**The substitution energy across niobium-doped crystals: a search for a set value**

The aim is to identify, among 12 niobium-doped crystals, a crystal whose substitution energy is 1.215 eV within 0.090 eV. Candidates are calculated sequentially with PBEsol, using VASP 6.6.1. For each candidate, the change in volume per atom from earlier calculations is given in the following table.

```
candidate  crystal structure                                                               defect  change in volume (%)
Hf2CO                   R-3m                                           Nb-doped, cell of 28 atoms                  −0.5
IrS2                    Pa-3                                           Nb-doped, cell of 24 atoms                   1.2
ZrTi2N3                P-3m1                                           Nb-doped, cell of 24 atoms                  −1.1
MoO3               ReO3 type                                           Nb-doped, cell of 32 atoms                   1.2
TiAl3                 I4/mmm                                           Nb-doped, cell of 36 atoms                   0.1
Ti5Si3              P6_3/mcm                                           Nb-doped, cell of 32 atoms                   0.6
TiSi                    Cmmm  Nb-doped, +1.2% biaxial strain in the (100) plane, cell of 32 atoms                   0.1
Zr3HfN4                Pm-3m                                           Nb-doped, cell of 32 atoms                  −0.4
Zr2Hf2N3                 R3m                                           Nb-doped, cell of 28 atoms                  −0.7
ZnCdW2O8                  P2                                           Nb-doped, cell of 24 atoms                   0.2
TaFe2            cubic Laves                                           Nb-doped, cell of 24 atoms                  −0.1
ZrCo2Si2              I4/mmm                                           Nb-doped, cell of 25 atoms                  −1.1
```

Earlier results show that for niobium-doped crystals the substitution energy is mostly lower when the change in volume per atom is larger. The choice of candidates follows this trend.

For the first candidate, Nb-doped Ti5Si3, the substitution energy comes out as 0.269 eV. This is below the target, so a crystal with a smaller change in volume per atom is taken next: Nb-doped TaFe2, with a change in volume per atom of −0.1 %. It gives 0.194 eV. The result for Nb-doped TaFe2 moved away from the target, contrary to the rule of thumb, so the change in volume per atom alone does not determine the outcome. The search continues. As the result lies below the target, Nb-doped Zr2Hf2N3 is chosen next for its smaller change in volume per atom of −0.7 %. It yields 1.197 eV. The value is within the tolerance of the target, so this is the crystal that was looked for, and three runs were needed.